The aim of this search is to find the pressure at which the mean nearest-neighbour distance of AlIn3Sb2N2 (Cmm2) reaches 2.207 Å, within 0.001 Å. Each setting is checked by a calculation with r2SCAN in VASP. The available settings are 0, 1, 2 and 3 GPa, and runs at any other setting are not possible.

The initial run is made at 0 GPa and returns 2.231 Å. The latest result is too high. The next setting is taken from the side indicated by the fact that pressure usually brings the atoms closer together, so the search proceeds to 1 GPa, where the value is 2.223 Å. From the last two points, a linear estimate places the target at roughly 3.0 GPa. The run at 3 GPa, the closest setting on offer, returns 2.207 Å. The result is within the tolerance, so the workflow accepts it and stops the search.

All of these runs are collected in the following table, in the sequence in which they were carried out.

| pressure (GPa) | mean nearest-neighbour distance (Å) |
|---|---|
| 0 | 2.231 |
| 1 | 2.223 |
| 3 | 2.207 |